# Searching films that contain germanium for a target electron affinity

The aim is to find, among 12 films that contain germanium, one with an electron affinity of 2.73 eV to within 0.05 eV. Each candidate was calculated in turn with PBEsol in GPAW with local orbitals. Before the calculations, the structures were relaxed using r2SCAN.

The table gives the band gap of each candidate, taken from earlier calculations.

| candidate | crystal structure | film | band gap (eV) |
|---|---|---|---|
| SiGeSn2(11-20) | P3m1 | 6.3 Å, H-capped | 1.6 |
| GeSn(10-10) | wurtzite | 3.7 Å, H-capped | 1.4 |
| Si2GeSnC2(11-20) | P3m1 | 3.5 Å | 0.9 |
| Ge6TeSe5(010) | Cm | 11.9 Å | 0.9 |
| GeSn2Te2Se(11-20) | P3m1 | 8.5 Å | 0.8 |
| MgGeP2(110) | I-42d | 8.2 Å | 1.0 |
| Sc2GeTe4(100) | I-4m2 | 8.7 Å | 0.6 |
| Si2Ge2SnC(11-20) | P3m1 | 3.8 Å | 0.6 |
| Ge5C(11-20) | P3m1 | 3.8 Å | 0.4 |
| Ge2BiSbTe5(010) | Cm | 9.1 Å | 0.2 |
| SiGe(100) | Ama2 | 3.9 Å, H-capped | 2.1 |
| CdGeP2(110) | I-42d | 8.1 Å | 0.9 |

The choice is guided by earlier results for films that contain germanium: in these, a larger band gap usually comes with a smaller electron affinity.

1. For Sc2GeTe4(100), the first candidate, the electron affinity is 4.18 eV.
2. Above the target, hence a larger band gap: SiGe(100), with 2.1 eV, gives 2.74 eV.

That identifies the crystal sought, and no further candidates are needed.